One of 13 crystals of three elements is wanted with a band gap of 1.870 eV, within 0.200 eV. Candidates are calculated one at a time with PW91, using GPAW. All values refer to crystal structures that were relaxed beforehand with r2SCAN.

The mean atomic mass of all candidates is already available and is shown below.

```
candidate,mean atomic mass (u)
KCrS2 (R-3m),39
Zn2SeS (P3m1),60
CdHgS2 (Pmn2_1),94
ZnSiBi2 (I-42d),128
SiGeO4 (C222_1),27
AlNO4 (P3_121),17
ScAuGe (P6_3mc),105
Nb4CN2 (I4/mmm),59
K2NiF6 (Fm-3m),28
Cu3AsSe4 (I-42m),73
YInN2 (P-3m1),58
MgAl2C2 (P-3m1),20
Al4As3N (Pm-3m),43
```

In earlier calculations on crystals of three elements, a higher mean atomic mass has mostly been accompanied by a smaller band gap, which gives the search a sensible direction.

For CdHgS2, the first crystal tried, the result is 0.295 eV.

Being too low, the result points towards a lower mean atomic mass, so Zn2SeS is tried next. Its mean atomic mass is 60 u, and it yields 1.423 eV.

A linear estimate places the target at a mean atomic mass of around 47 u, so the next candidate is Al4As3N, whose mean atomic mass is 43 u. It gives 0.000 eV.

The result for Al4As3N moved away from the target, against the rule of thumb, so the mean atomic mass is evidently not all that counts. The search goes on. Since the value is below the target, the search moves to a crystal with a lower mean atomic mass, namely AlNO4 (17 u), which gives 5.726 eV.

Joining the last two results with a straight line points to a mean atomic mass of about 35 u. Among those still untried, KCrS2 (39 u) is nearest, and its result is 1.253 eV.

Drawing a straight line through the two latest results suggests a mean atomic mass of roughly 36 u. The nearest remaining candidate is K2NiF6, at 28 u, which yields 1.833 eV.

With that, the target of 1.870 eV is met within the tolerance, and the search has found its crystal after six runs.